At which share of I replaced by F does the volume per atom of KI (rock salt) reach 31.15 Å³, within 1.00 Å³? I answer this with PBEsol calculations in VASP 6.6.1. Runs are available at 0, 25, 50, 75 and 100 % and at no other setting.

Starting at 100 %, I obtain 18.71 Å³. My first run already used a setting at one end of the range, and its value came out too low. That leaves only settings on one side, so I try 50 % next. It gives 34.54 Å³.

With the target between the results at 50 % and 100 %, I go to 75 % next and obtain 28.12 Å³. No setting reaches the target within the tolerance. The neighbouring settings 50 % and 75 % give results on either side of 31.15 Å³, but neither is close enough. The closest is 75 %, with 28.12 Å³. A straight line between the two results reaches 31.15 Å³ at about 63 %.